At which pressure does the lattice parameter c of CoNi2Si6 (I4/mmm) reach 15.826 Å, within 0.008 Å? Calculations with PBEsol in VASP are used to find out. The accessible settings are limited to 0, 1.5, 3, 4.5 and 6 GPa.

Starting at 0 GPa, the calculation returns 15.987 Å. The current result is too high, and pressure usually shortens the lattice parameters. This points to 1.5 GPa as the next setting. The run there gives 15.944 Å. A straight line through the last two runs reaches the target at about 5.6 GPa. The nearest available setting is 6 GPa, which gives 15.830 Å. With 15.830 Å at 6 GPa, the requirement is satisfied. In total, three runs were made.